Tuning the pressure of BP (zinc blende) by biaxial strain in the plane normal to [001]

Question: at which biaxial strain in the plane normal to [001] does the pressure of BP (zinc blende) come to -3.71 GPa, within 0.40 GPa? I answer it with PBE calculations in the unnamed code. Runs are possible at -1.02, -0.43, +0.57, +1.63 and +2.36 % only.

First run, at +0.57 %: -1.42 GPa. So far the result is too high. I know that stretching a crystal lowers the pressure in it. That points to +2.36 %, and there I got -5.51 GPa. The last two points, joined by a straight line, put the target near +1.57 %. Closest available: +1.63 %. It gives -3.91 GPa. This result is within the tolerance, so no further runs are needed.

I collect all runs in the table below, earliest first.

| strain (%) | pressure (GPa) |
|---|---|
| 0.57 | -1.42 |
| 2.36 | -5.51 |
| 1.63 | -3.91 |